Search of crystals of space group R-3m that contain germanium for a given bulk modulus

Which of 11 crystals of space group R-3m that contain germanium has a bulk modulus of 76 GPa, within 4 GPa? The bulk modulus is calculated with r2SCAN in the unnamed code, one candidate at a time. The volume per atom of each candidate is known from earlier calculations:

| candidate | volume per atom (Å³) |
|---|---|
| SiGe4 | 22.201 |
| GeSn4Te5 | 31.129 |
| Cu4GeTe5 | 21.412 |
| Mn4GeTe5 | 25.556 |
| Ge2SeS3 | 20.483 |
| TiTaGe2 | 17.549 |
| ZrTaGe2 | 19.065 |
| GePb4Te5 | 33.164 |
| SiGe | 21.388 |
| FeCoRuGe | 12.493 |
| Pt4GeTe5 | 22.026 |

For crystals of space group R-3m that contain germanium, earlier results link a larger volume per atom mostly to a lower bulk modulus. The search uses this to choose candidates.

1. The first candidate is FeCoRuGe, with a bulk modulus of 224 GPa.
2. To bring the value down, GeSn4Te5 with a larger volume per atom (31.129 Å³) is calculated next: 45 GPa.
3. A straight line through the last two results puts the target at a volume per atom of about 27.902 Å³. Of those left, Mn4GeTe5 comes nearest (25.556 Å³) and gives 55 GPa.
4. The result is too low, so SiGe4 follows, with a smaller volume per atom of 22.201 Å³. It yields 77 GPa.

With the result inside the tolerance of the target, this crystal is the one sought. The search took four runs.